The question is at which biaxial strain in the (001) plane the density of TaNbP2 (Imm2) comes to 8.70 g/cm³, within 0.01 g/cm³. It was answered by calculations with r2SCAN using VASP. Results can be obtained at 0, +0.5, +1 and +1.5 %, and at no other settings.

The search was begun at 0 %, where 8.80 g/cm³ was obtained. The result up to this point was too high. This, together with the fact that stretching a crystal usually lowers its density, led to +1 % being calculated next, and 8.70 g/cm³ was obtained. The target of 8.70 g/cm³ was thus met within the tolerance, and no further runs were made.